**A target bulk modulus among crystals that contain aluminium**

Using MACE-MPA-0+D3(BJ) in MACE, candidates from 13 crystals that contain aluminium are calculated one after the other until one has a bulk modulus within 6 GPa of 162 GPa. Formation energies for each candidate, from earlier calculations:

| candidate | structure | formation energy (eV/atom) |
|---|---|---|
| Al3Ga3Sb2As3P | P31m | -0.2985 |
| AlGa2In3N6 | P1 | -0.4782 |
| AlGaP2Se8 | C2 | -0.2851 |
| AlGa2In5Te3Se5 | Pm | -0.4197 |
| Al3In3Sb3As2P | Cm | -0.1557 |
| Al3GaIn2N6 | P31m | -0.8341 |
| Al2Ge4O11 | P-1 | -2.2129 |
| Al2TeSe | P3m1 | -0.4533 |
| Al4Ga2SbAs3P2 | P1 | -0.3776 |
| Mg4NbAlO8 | I-4 | -2.8282 |
| LuScAl2O6 | R3 | -3.5253 |
| Zn2AlGa2InO8 | C2/m | -2.1041 |
| Al2TeSe | P-6m2 | -0.4590 |

Among crystals that contain aluminium, a higher formation energy has mostly gone with a lower bulk modulus in earlier results, so the choice is made with that in mind.

AlGa2In5Te3Se5 is calculated first and gives 27 GPa. The result lies below the target, so the search moves to a lower formation energy. Mg4NbAlO8, at -2.8282 eV/atom, gives 86 GPa. With the value too low, LuScAl2O6 comes next for its lower formation energy of -3.5253 eV/atom, and it gives 159 GPa. Close enough to 162 GPa. This crystal is the one, found after three runs.